Which of the crystals that contain niobium has the density of states near the Fermi level we want

Among 12 crystals that contain niobium, we want the one that reaches a density of states near the Fermi level of 1.12 states/eV per atom, within 0.04 states/eV per atom. We compute the density of states near the Fermi level with PBE in VASP, one crystal after another. From earlier calculations we already have the mean nearest-neighbour distance of each candidate, and we put them in a table.

\begin{tabular}{lrr}
\hline
candidate & structure & mean nearest-neighbour distance (Å) \\
\hline
NbReSi4 & C2/m & 2.633 \\
Nb3Mn3Al2 & R3m & 2.615 \\
TiNb3Co4 & P4/mmm & 2.618 \\
Ti2NbN3 & Immm & 2.128 \\
TiNbTe2Se2 & Pm & 2.644 \\
TaNbP2 & Pmm2 & 2.542 \\
NbAs & rock salt & 2.636 \\
Ca2NbRuO6 & I4/m & 2.085 \\
TiNbGe2 & Pmm2 & 2.744 \\
CaNbFePbO6 & F-43m & 2.122 \\
NbRuN2 & P4/mmm & 2.158 \\
HfNb & Cmmm & 2.948 \\
\hline
\end{tabular}

Here the mean nearest-neighbour distance helps us. For crystals that contain niobium, earlier results show that a larger mean nearest-neighbour distance mostly means a higher density of states near the Fermi level, so we pick candidates accordingly.

We try NbReSi4 first and find 0.19 states/eV per atom.

The result is below the target, so we go for a larger mean nearest-neighbour distance. With HfNb, at 2.948 Å, we get 1.66 states/eV per atom.

If we draw a straight line through the last two points, the target sits near a mean nearest-neighbour distance of 2.832 Å. The closest remaining candidate is TiNbGe2, at 2.744 Å, and it gives 0.52 states/eV per atom.

Here the search comes up empty. The rule and the data so far tell us to look for a mean nearest-neighbour distance between 2.744 Å and 2.948 Å. We go through the remaining candidates, and none of them lies there. Of all the results, the value for HfNb, 1.66 states/eV per atom, comes nearest.